The search covers 11 crystals that contain scandium. Target: a minimum direct gap of 0.53 eV, within 0.07 eV. Each run is one r2SCAN+rVV10 calculation in VASP for one candidate. These calculations start from structures relaxed with PBE+D3(BJ). For every candidate, we already know the mean atomic mass:

| candidate | mean atomic mass (u) |
|---|---|
| ScAl2BN4 (Cm) | 20.72 |
| ScBiSb2Te3Se3 (Pm) | 111.72 |
| ScInTeSe2 (R3m) | 89.06 |
| LuScI2O2 (P4mm) | 84.29 |
| Sc3BiTe4Se2 (R3m) | 101.22 |
| ScBN2 (R3) | 20.95 |
| ScAuI4 (C2/m) | 124.92 |
| ScSbTe2Se (R3m) | 100.18 |
| ScGaO3 (P3m1) | 32.54 |
| Sc2Se3 (R-3m) | 65.37 |
| ScGaTeSe2 (R3m) | 80.04 |

For crystals that contain scandium, a higher mean atomic mass mostly means a smaller minimum direct gap. We use this to choose the next candidate. The first candidate is ScInTeSe2. Its minimum direct gap comes out at 1.55 eV. This is too high. So the next crystal should have a higher mean atomic mass. We take ScAuI4, with mean atomic mass 124.92 u. It gives 0.57 eV. So the search ends with this crystal, close enough to 0.53 eV.